### Minimum direct gap of CsCl (CsCl type) as a function of biaxial strain in the (001) plane

The question here is at which biaxial strain in the (001) plane the minimum direct gap of CsCl (CsCl type) reaches 6.92 eV, within 0.01 eV. We answer it with calculations using PBE0 in Quantum ESPRESSO. The atomic positions and cell shapes were taken from a prior relaxation with PBE. Results can be looked up for the settings 0, +0.5, +1 and +1.5 %, but not for any intermediate setting.

The first run, at 0 %, gives 7.08 eV. With the first run at the edge of the range and its value too high, there is just one direction left. We continue with +0.5 % and obtain 7.02 eV. The last two runs, joined by a straight line, point to about +1.33 %. The nearest available setting is +1.5 %. It gives 6.92 eV. The result lies within the tolerance, and no further runs are needed.

Here are all the runs from this section, in the order they were made.

| strain (%) | minimum direct gap (eV) |
|---|---|
| 0 | 7.08 |
| 0.5 | 7.02 |
| 1.5 | 6.92 |